Which of 11 crystals that contain selenium has a band gap of 0.97 eV, within 0.06 eV? To answer this, I calculated the band gap of one candidate after another with PBE+D3(BJ) in VASP. Prior to these calculations, the crystal structures were relaxed with PBE.

The table below gives the known mean atomic mass for every candidate.

```
candidate    structure  mean atomic mass (u)
Hg4SeS3           P3m1                   122
NaBiSeS         Pmn2_1                    86
Li3PSe3S            Cm                    40
AuSnTeSe           R3m                   131
InAgSe2          I-42d                    95
Zn3TeSeS            Cm                    72
Zn4SeS3           P3m1                    55
Cd2TeSe           P3m1                   108
Hg5Te3Se2           C2                   154
BaCdSeO             Pm                    86
CdSe       zinc blende                    96
```

I picked the next candidate using a trend seen in earlier results for crystals that contain selenium, where those with a higher mean atomic mass mostly have a smaller band gap.

Starting with Hg4SeS3, I obtain 0.00 eV. Since the result falls short of the target, the next candidate has a lower mean atomic mass. I took Zn3TeSeS (72 u) and obtained 0.97 eV. This crystal is therefore the one I was looking for.